# Finding the biaxial strain in the (0001) plane that sets the mean nearest-neighbour distance of VMn4Cr2W (R-3m)

Calculations with PBEsol in Quantum ESPRESSO are used to locate the biaxial strain in the (0001) plane at which the mean nearest-neighbour distance of VMn4Cr2W (R-3m) equals 2.397 Å to within 0.002 Å. Runs are available only at 0, +0.75, +1.5 and +2.25 %.

A first calculation at 0 % yields 2.408 Å.

The starting run, at the edge of the range, returned a value above the target. This leaves settings on a single side. The run with +0.75 % follows and yields 2.397 Å. This is within the tolerance, and the search ends.